# A target volume per atom among crystals of four elements

Which of 9 crystals of four elements has a volume per atom of 16.6 Å³, within 0.8 Å³? We calculate the volume per atom for one candidate at a time with PBEsol in the unnamed plane-wave code. The mean atomic mass is already known for each candidate.

```
candidate,structure,mean atomic mass (u)
ScInW2O8,P-3m1,54.6
TaMoCN,P-6m2,75.7
Ca2ZnWO6,I4/m,42.5
GaIn7Sb7P,Cm,109.8
Mg2VGaP4,I-4,36.6
La2CdNiSb4,P-4m2,117.0
Sr2HfRuO6,I4/m,55.1
Li3Au3AsP,P3m1,89.7
AlGaIn3Sb5,R3m,105.0
```

A guide for crystals of four elements: when the mean atomic mass is higher, the volume per atom is mostly larger. Earlier results show this.

1. The first calculation, for TaMoCN, gives a volume per atom of 12.1 Å³.
2. That is too low. So we take a crystal with a higher mean atomic mass: Li3Au3AsP, at 89.7 u. It gives 16.4 Å³.

This is the crystal we looked for.